# Search over share of Sn replaced by Sb for a specified lattice parameter b of InAuSn (Amm2)

The aim is to establish, by PBEsol calculations in VASP, the share of Sn replaced by Sb at which the lattice parameter b of InAuSn (Amm2) equals 9.259 Å to within 0.007 Å. For this study, calculations are possible at 0, 25, 50, 75 and 100 % and at no other setting.

Starting at 75 %, the value obtained is 9.499 Å. Too high, and the direction is not yet known, so a second point was taken at 100 %, giving 9.524 Å. Wrong direction: the next run was therefore at 50 %, on the opposite side, and gives 9.411 Å.

That was in the right direction but short of the target. Going further, to 0 %, gives 9.238 Å. The results at 0 % and 50 % straddle the target. A run at 25 %, in between, gives 9.255 Å. That is close enough to the target, and the search stops at this point.